Among 10 crystals that contain hafnium, we seek one whose Young's modulus equals 39.4 GPa within 9.0 GPa. The Young's modulus is computed with SevenNet-0+D3(BJ) in SevenNet 0.13.0, for a single candidate per run. The table below lists the volume per atom of each candidate, known from earlier calculations.

```
candidate,structure,volume per atom (Å³)
Ba3HfSn2O9,P4/mmm,14.5
HfSi2GeO8,Cmm2,9.5
SrHf2PbO6,Imm2,13.8
HfGeO4,C2/m,12.9
HfTiSe4,P2_1,21.0
ZrHfCl8,P2,26.7
Hf2Ti2Br3N4Cl,Pm,18.9
ZrHfGe2O8,C222,12.6
Y4Zr3HfO14,R-3m,13.2
Zr3Hf2O10,R-3m,11.0
```

Previous results for crystals that contain hafnium suggest a rule we can use here: a larger volume per atom mostly comes with a lower Young's modulus. We pick candidates accordingly.

1. We begin with Y4Zr3HfO14. Result: 216.0 GPa.
2. Too high. The next candidate should have a larger volume per atom, so we take Hf2Ti2Br3N4Cl, whose volume per atom is 18.9 Å³. Result: 62.2 GPa.
3. Linear estimate from the last two points: a volume per atom of about 19.7 Å³. The closest remaining candidate is HfTiSe4, at 21.0 Å³, and it yields 61.2 GPa.
4. The result is above the target. We therefore choose a candidate with a larger volume per atom, namely ZrHfCl8 (26.7 Å³), and obtain 15.7 GPa.

The search ran for four runs and did not find the wanted crystal. Both the rule that steered it and the results so far call for a volume per atom between 21.0 Å³ and 26.7 Å³. The list of untried candidates contains no crystal with a volume per atom in that range. The closest result was that of HfTiSe4, 61.2 GPa.